At which biaxial strain in the (001) plane does the minimum direct gap of ZrO2 (Pca2_1) reach 6.77 eV, within 0.01 eV? I answer this with PBE0@PBE calculations in GPAW. For the structures themselves I relied on a prior relaxation with PBEsol. I can only run the calculations at -1.5, -1, -0.5 and 0 %, so the answer must be picked from these settings.

I begin with 0 %, which yields 6.79 eV. Too high on the first run, at a setting that cannot be pushed further: so the remaining candidates all lie on one side. The next run uses -0.5 % and gives 6.77 eV. That is within the tolerance, which ends the search.